Which of 13 crystals of the CdI2 type has a minimum optical phonon frequency of 79.97 cm⁻¹, within 5.00 cm⁻¹? We calculate the minimum optical phonon frequency one candidate at a time with PBE in CP2K 2026.2. Earlier calculations give the mean nearest-neighbour distance of each candidate, listed below.

```
candidate,mean nearest-neighbour distance (Å)
BaSi2,2.739
Cr2C,1.956
V2C,2.023
LiAu2,2.712
Ta2C,2.188
Nb2C,2.197
Ti2O,2.147
PdTe2,2.757
RhTe2,2.697
Al2Cu,2.572
W2Mo,2.744
Al2Co,2.456
SrSi2,2.679
```

Earlier results for crystals of the CdI2 type show that those with a larger mean nearest-neighbour distance mostly have a lower minimum optical phonon frequency, which guides our choice among them. Starting with BaSi2, we obtain a minimum optical phonon frequency of 133.26 cm⁻¹. To bring the value down, the search moves to a larger mean nearest-neighbour distance and takes PdTe2 (2.757 Å), which gives 76.92 cm⁻¹. This crystal fits the search, and no further candidates need to be checked.